Question: at which biaxial strain in the (0001) plane does the density of Na3Sc3Ga2N6 (P-6) reach 3.71 g/cm³, within 0.01 g/cm³? Calculations with SevenNet-l3i5 in SevenNet 0.13.0 are used to answer it. For this search, runs are limited to -0.8, 0, +0.8 and +1.6 %.

At 0 %, the first calculation yields 3.67 g/cm³.

So far the result is too low. It is known that stretching a crystal usually lowers its density. The next setting is therefore −0.8 %, and it yields 3.71 g/cm³.

With this result inside the tolerance of the target, the search is complete.